Target for this search: a basal-plane product of resistivity and mean free path of 8.84 ×10⁻¹⁶ Ω m², within 0.20 ×10⁻¹⁶ Ω m², among 11 crystals of space group P-62m. The candidates are calculated one by one with PBEsol in VASP 6.6.1.

Earlier calculations provide the volume per atom for every candidate, as given in the following table.

```
candidate  volume per atom (Å³)
InPd5                    15.269
AlAg5                    16.324
Rh5Mo                    13.713
AlRu5                    13.444
Pt5Mo                    14.996
AlAu5                    16.598
MgCd5                    20.650
AlCu5                    11.768
Mg5Cd                    21.603
Pd5Mo                    14.521
CoRu2                    12.282
```

For crystals of space group P-62m, previous results indicate that the basal-plane product of resistivity and mean free path is mostly larger when the volume per atom is larger. This is used to order the candidates.

Starting with MgCd5, the result was 16.58 ×10⁻¹⁶ Ω m². As the value is too high, the search moved to a smaller volume per atom, choosing AlCu5 (11.768 Å³). The calculation gave 8.91 ×10⁻¹⁶ Ω m². The result matches the target of 8.84 ×10⁻¹⁶ Ω m², so this is the crystal that was looked for. The search took two runs.